Among 15 crystals that contain cadmium, I searched for one with a bulk modulus of 90 GPa, within 5 GPa. The calculations used MACE-MPA-0 in MACE, one candidate per run.

Here is the volume per atom of each candidate, taken from earlier calculations.

```
candidate	structure	volume per atom (Å³)
MgCdS2	P-3m1	19.5
Mg5Cd2Hg3TeSeS8	Pm	26.4
BaSrCd4As4	P-3m1	27.4
MnCd2Re5Ge4	Cmmm	18.0
Cd2Co3Ni3C2	Pmmm	11.4
Zn3Cd2Te3Se2	R3m	29.9
La2TlCdAg4	P4/mmm	24.6
Cd2Pb2Te2SeS	Pm	32.9
MgMnCd2S4	Pm	24.4
CdO	wurtzite	17.0
ZnCdGe4O10	Amm2	11.8
CdCu2SiO4	P-3m1	12.1
TlCd3	R-3m	25.5
CdCuAgSiS4	I-4	21.2
MgAl4CdO8	F-43m	10.3
```

Earlier results for crystals that contain cadmium show that those with a larger volume per atom mostly have a lower bulk modulus. I used that to choose among the candidates.

I started with BaSrCd4As4, which gives 49 GPa. Too low, so I picked CdCuAgSiS4, whose volume per atom is smaller at 21.2 Å³. Its result is 61 GPa. The value is too low. Next came CdO, with a smaller volume per atom of 17.0 Å³. That gives 91 GPa. This is the one. The search among the crystals stops here.